**Adjusting the thickness of a film with (11-20) faces to set the density of states near the Fermi level of CoPdO2 (R-3m)**

The question was at which thickness of a film with (11-20) faces the density of states near the Fermi level of CoPdO2 (R-3m) would reach 0.606 states/eV per atom, within 0.010 states/eV per atom. Calculations with PBEsol in CP2K were used to answer it. All structures used here had first been relaxed with PBE. Only the settings 4.3, 5.7, 7.2 and 8.6 Å were open to calculation.

A first run was made at 5.7 Å. It gave 0.726 states/eV per atom. As the result lay above the target and the direction was not yet known, a second run was made at 7.2 Å. This gave 0.603 states/eV per atom. It fell within the tolerance, so the search stopped at this point.